Among 11 crystals that contain titanium, we want the one that reaches a density of states near the Fermi level of 0.289 states/eV per atom, within 0.020 states/eV per atom. We compute the density of states near the Fermi level with r2SCAN in VASP, one crystal after another. Earlier calculations tell us the mean nearest-neighbour distance of all the candidates. Let us write them down.

| candidate | structure | mean nearest-neighbour distance (Å) |
|---|---|---|
| TiW | Cmm2 | 2.7178 |
| Ti3TaGe2 | I4mm | 2.6308 |
| Ti3VSi2Ge2 | Pmmm | 2.5757 |
| TiGe | NiAs type | 2.6213 |
| Sr2Ti2O5 | P4/mmm | 2.1278 |
| ZrTiN2 | R-3m | 2.1889 |
| TiTaNbSi3 | I4mm | 2.5421 |
| Ti2CN | Pmmn | 2.1269 |
| HfTi4CN4 | R3m | 2.1492 |
| Hf4TiC5 | Immm | 2.2728 |
| Zr2Ti2C3N | R-3m | 2.2263 |

If we look at earlier results for crystals that contain titanium, a larger mean nearest-neighbour distance mostly comes with a higher density of states near the Fermi level. We choose the next candidate with that in mind. We try TiW first and find 1.270 states/eV per atom. Too high. We move to a smaller mean nearest-neighbour distance and take Ti2CN, whose mean nearest-neighbour distance is 2.1269 Å. It gives 0.276 states/eV per atom. That is the one we want, so we stop the search after two runs.